Calculations with PET-OMat-S in UPET were used to find the pressure at which AlRu3W3Si2 (P-62m) attains a volume per atom of 14.34 Å³, within 0.02 Å³. Runs are restricted to the settings 0, 2, 4 and 8 GPa.

The search was begun at 0 GPa, where 14.45 Å³ was obtained. Because pressure lowers the volume per atom, a value that is too high indicates on which side the next setting should lie. Accordingly, 4 GPa was tried, with a result of 14.21 Å³. By a linear estimate, the target is reached at about 1.8 GPa. The run at the nearest setting, 2 GPa, yielded 14.33 Å³. This result is within the tolerance, so the search was concluded.